**Adjusting biaxial strain in the (11-20) plane to reach a chosen band gap in InGaZnO4 (R3m)**

Goal: a band gap of 1.04 eV (within 0.02 eV) for InGaZnO4 (R3m), to be reached by adjusting the biaxial strain in the (11-20) plane. All runs used PBEsol in Quantum ESPRESSO. Settings available for the runs: -3, -1.5, 0, +1.5 and +3 %. Nothing in between could be run.

The first run, at 0 %, gave 1.18 eV.

Since the value was too high and one run gave no direction, the next run was placed at -3 %. Result: 1.25 eV.

The result moved away from the target, so the setting was changed to +3 %, on the other side. Result: 0.91 eV.

Since the target fell between the runs at 0 % and +3 %, a run at +1.5 % was made next. Result: 1.05 eV.

The run at +1.5 % gave 1.05 eV, which met the target of 1.04 eV. This took four runs.